This section describes how I searched for the share of Al replaced by Ga at which the density of Al2O3 (R-3c) equals 5.3 g/cm³ within 0.1 g/cm³, with calculations at the revM06 level in VASP. Only 0, 25, 50, 75 and 100 % can be used as settings.

I started at 0 %, which gives 4.0 g/cm³. The value from the first run, taken at an end of the range, was too low. The settings left to try all lie on the same side of it. Of these, 25 % is next, with a result of 4.7 g/cm³. A straight line through the last two runs reaches the target at about 46 %. The nearest available setting is 50 %, which gives 5.3 g/cm³. The value is within the tolerance, so the search was complete after three runs.

The following table gives the complete sequence of runs described above.

```json
[
  {"share replaced (%)": 0, "density (g/cm³)": 4.0},
  {"share replaced (%)": 25, "density (g/cm³)": 4.7},
  {"share replaced (%)": 50, "density (g/cm³)": 5.3}
]
```